Among 17 films that contain oxygen, find one with an ionisation energy of 3.8 eV to within 0.2 eV. Each candidate needs its own RPBE calculation in VASP. Before these calculations, each crystal structure had been relaxed with PBEsol. Earlier calculations give the band gap of each candidate. They are listed below.

| candidate | crystal structure | film | band gap (eV) |
|---|---|---|---|
| Zr2Hf3O10(001) | – | 8 Å, Zr at the surface | 3.03 |
| LiNbO3(11-20) | R3c | 10.3 Å | 3.13 |
| GeO2(100) | P4_2/mnm | 11.1 Å | 2.11 |
| Sc2TaNbO8(001) | Immm | 6.8 Å | 3.14 |
| Ti5S2O8(001) | – | 12 Å, S at the surface | 0.97 |
| HfO2(010) | P2_1/c | 5.2 Å | 1.80 |
| TiO2(001) | – | 12 Å, O at the surface | 1.43 |
| SiO2(0001) | P3_221 | 5.5 Å | 3.63 |
| SnO2(110) | rutile | 13.5 Å | 0.92 |
| PtGeO3(010) | Cc | 17.6 Å | 0.45 |
| NbGaO4(100) | C2/m | 6.0 Å | 3.65 |
| AlCuO2(11-20) | P6_3/mmc | 7.1 Å | 1.58 |
| GaInO3(001) | C2/m | 11.8 Å | 0.69 |
| Nb2O5(100) | Pmmn | 9.5 Å | 2.06 |
| Hf3Ge2O10(001) | – | 8 Å, Ge at the surface | 2.67 |
| SiGeO4(001) | P2_1 | 14.0 Å | 2.78 |
| Hf3W2O10(001) | – | 8 Å, W at the surface | 0.34 |

Earlier results for films that contain oxygen show a pattern. Those with a larger band gap mostly have a higher ionisation energy. This guides our choice.

First up is Zr2Hf3O10(001), with a result of 4.9 eV.

This is above the target. Next comes GeO2(100), whose band gap is smaller: 2.11 eV. It gives 8.3 eV.

GeO2(100) does not follow the rule of thumb. Its result is further from the target. Other things besides the band gap matter, so we press on. A smaller band gap should bring the value down. So we try PtGeO3(010), at 0.45 eV. The result is 5.6 eV.

That is too high. So we pick a crystal with a smaller band gap: Hf3W2O10(001), whose band gap is 0.34 eV. It gives 3.7 eV.

So this crystal is the one sought. We stop here.